The question is which of 14 crystals that contain silver has a bulk modulus of 36.48 GPa, to within 4.00 GPa. The bulk modulus is calculated for one candidate at a time with UPET at the PET-OMat-S level. The table below lists the formation energy of each candidate, taken from calculations carried out previously.

| candidate | structure | formation energy (eV/atom) |
|---|---|---|
| CuAgHgGeSe4 | Ama2 | −0.164 |
| AlAgS2 | P3m1 | −0.695 |
| Li4InAgSn2 | R-3m | −0.325 |
| NiAgP | Pnma | −0.132 |
| ZnAg6Si | Pmm2 | 0.055 |
| Cu2AgRh | Pmm2 | 0.166 |
| Mg4Ni3Ag | Cmmm | −0.160 |
| AgMo | P2_1/m | 0.398 |
| Li2Ag2Sn2SbAs3 | Fmm2 | −0.191 |
| CoAgSn2 | Pmn2_1 | 0.095 |
| BaAlAg2 | R-3m | −0.262 |
| TmCo3Ag2 | P6/mmm | 0.083 |
| KAgMo2C2 | P-6m2 | 0.466 |
| In2Cu3Ag3 | Pmm2 | 0.037 |

In earlier results for crystals that contain silver, the formation energies and bulk moduli have mostly risen together, a higher formation energy usually meaning a higher bulk modulus. The selection follows this pattern. Starting with ZnAg6Si, one obtains a bulk modulus of 86.46 GPa. Being too high, the result points towards a lower formation energy. The choice falls on Li4InAgSn2 (−0.325 eV/atom), which gives 37.24 GPa. As the value lies within the tolerance of the target, this crystal is the one sought, found after two runs.